This section determines the biaxial strain in the (110) plane that brings the density of states near the Fermi level of PtRh (P4/mmm) to 1.91 states/eV per atom, to within 0.01 states/eV per atom, using optB88-vdW as implemented in SIESTA. Calculations are available only at the settings -1.6, -0.8, 0, +0.8 and +1.6 %.

Starting at 0 %, the calculation produces 1.88 states/eV per atom. The value is below the target, and one result alone does not indicate the direction to go. A second run at +1.6 % gives 1.94 states/eV per atom. A straight line fitted to the previous two runs crosses the target at about +0.80 %. The next calculation uses the closest available setting, +0.8 %, and yields 1.91 states/eV per atom. The result falls within the tolerance, which ends the search after three runs.